This part of the work searches over share of Sc replaced by Ga for Sc2GeO5 (C2/c) until its density matches 5.190 g/cm³ to within 0.050 g/cm³, using MACE-MPA-0 calculations in MACE. The available settings are 0, 33.3, 41.7, 91.7 and 100 %, and nothing in between can be run.

At 0 %, the starting point, the result is 3.862 g/cm³.

A value that is too low from the very end of the range narrows things down to one side. Our next run therefore used 33.3 %, and it returned 4.286 g/cm³.

The value moved toward the target but fell short, so the next run is further along, at 41.7 %, giving 4.394 g/cm³.

That step went the right way but not far enough, so we moved on to 91.7 %. It gives 5.164 g/cm³.

With that inside the tolerance, we can stop. The search used four runs altogether.